# Search among zinc vacancies for a set defect formation energy

Question: which of 11 zinc vacancies has a defect formation energy of 3.125 eV, within 0.200 eV? The defect formation energy is calculated for one candidate at a time, with MACE-MPA-0 in MACE. The table below gives the outward shift of the neighbours of the candidates as found in earlier calculations.

```
candidate,crystal structure,defect,mean outward shift of neighbours (Å)
MgZn2Te3,Pmm2,"Zn vacancy (site 2 of 3), cell of 23 atoms",-0.119
ZnCdO2,P3m1,"Zn vacancy (site 3 of 3), cell of 35 atoms",0.415
Zn4CdSeS4,Imm2,"Zn vacancy (site 2 of 4), cell of 29 atoms",0.024
Zn3TeO6,R3,"Zn vacancy (site 1 of 3), cell of 39 atoms",0.118
Zn3Ag3Ge2,Pmm2,"Zn vacancy (site 2 of 2), cell of 31 atoms",-0.052
Mn2ZnSe4,spinel,"Zn vacancy, cell of 27 atoms",0.003
ScZnGaO4,R3m,"Zn vacancy, cell of 27 atoms",0.211
ZnGa2O4,spinel,"Zn vacancy, cell of 27 atoms",0.085
Zn3Cd2S5,R3m,"Zn vacancy (site 2 of 3), cell of 29 atoms",0.080
Mg2ZnO3,P-3m1,"Zn vacancy, cell of 23 atoms",0.086
MgZn3O4,Pmm2,"Zn vacancy (site 2 of 2), cell of 31 atoms",0.176
```

Guide for the choice: in earlier results for zinc vacancies, outward shift of the neighbours and defect formation energy mostly rise together. Beginning with the Zn vacancy in ScZnGaO4 gives 5.321 eV. The result is above target. Next comes the Zn vacancy in Zn4CdSeS4, whose outward shift of the neighbours is smaller at 0.024 Å, and it gives 3.434 eV. The last two results, joined by a straight line, point to an outward shift of the neighbours of about −0.007 Å. Taking the Zn vacancy in Mn2ZnSe4, at 0.003 Å, gives 0.876 eV. Closest so far: the Zn vacancy in Zn4CdSeS4, at 3.434 eV. The search rule and the results point to an outward shift of the neighbours from 0.003 Å to 0.024 Å for the wanted crystal, and no untried candidate has one in that range. Search closed after three runs with no crystal found.